The question is which of 13 crystals of three elements has a minimum direct gap of 2.439 eV, within 0.200 eV. The minimum direct gap is calculated with SCAN+rVV10 in VASP, one candidate after the other.

Earlier calculations give the volume per atom of every candidate. The values are listed below.

| candidate | structure | volume per atom (Å³) |
|---|---|---|
| BaBiO3 | R-3 | 16.459 |
| HfSiO4 | I4_1/amd | 10.554 |
| Al3AsP2 | P-4m2 | 21.105 |
| MgHfO3 | R-3 | 11.187 |
| Be2SeS | P-4m2 | 15.622 |
| Al5GaSb6 | P-4m2 | 29.117 |
| ScSiSe3 | P-31m | 24.539 |
| PdSnS | Pca2_1 | 19.221 |
| Zr2N2O | I4/mmm | 17.697 |
| NaNbO3 | P4mm | 12.335 |
| ScVO4 | I4_1/amd | 11.675 |
| CaHfN2 | I4_1/amd | 12.694 |
| Al5GaAs6 | P-4m2 | 22.692 |

Among crystals of three elements, a larger volume per atom mostly goes with a smaller minimum direct gap. Earlier results show this, and the search uses it.

The first candidate is Be2SeS. Its minimum direct gap comes out as 3.152 eV. Too high. We pick a candidate with a larger volume per atom, Zr2N2O (17.697 Å³). The result is 2.378 eV. The search is complete. This is the crystal it was looking for.